**Selecting from crystals of space group P-43m by band gap**

Which of 14 crystals of space group P-43m has a band gap of 1.32 eV, within 0.10 eV? The band gap is calculated with LDA in ABINIT, one candidate at a time. The structures were relaxed with a different method, r2SCAN, before these calculations.

The known mean atomic masses of the candidates are listed below.

| candidate | mean atomic mass (u) |
|---|---|
| MgZn3S4 | 43.6 |
| Zn3CdS4 | 54.6 |
| Mg3ZnSe4 | 56.8 |
| Mg3Cu3As4 | 56.3 |
| GaAl3N4 | 25.8 |
| Mg3ZnO4 | 25.3 |
| Hg3PbS4 | 117.2 |
| Zn3BeS4 | 41.7 |
| GaAl3As4 | 56.3 |
| Mg3Cu3Bi4 | 109.9 |
| Al4As3P | 45.5 |
| Al3GaSb4 | 79.7 |
| HgPb3S4 | 118.8 |
| Si3As4 | 54.8 |

In crystals of space group P-43m, as earlier results show, the band gap mostly falls as the mean atomic mass rises: a higher mean atomic mass goes with a smaller band gap. This guides the search.

First comes Mg3Cu3As4, with a band gap of 0.00 eV.

The value lies below the target, so the next candidate needs a lower mean atomic mass. Mg3ZnO4, with 25.3 u, gives 2.74 eV.

A straight line through the last two results reaches the target at a mean atomic mass near 41.4 u. Next is Zn3BeS4, closest at 41.7 u, which gives 2.58 eV.

The result is above the target. A crystal with a higher mean atomic mass is next, Si3As4 at 54.8 u, and it gives 0.37 eV.

A straight line through the last two results puts the target at a mean atomic mass of about 49.2 u. Of the remaining candidates, Al4As3P comes nearest, with 45.5 u, and gives 1.26 eV.

This crystal meets the target, which ends the search after five runs.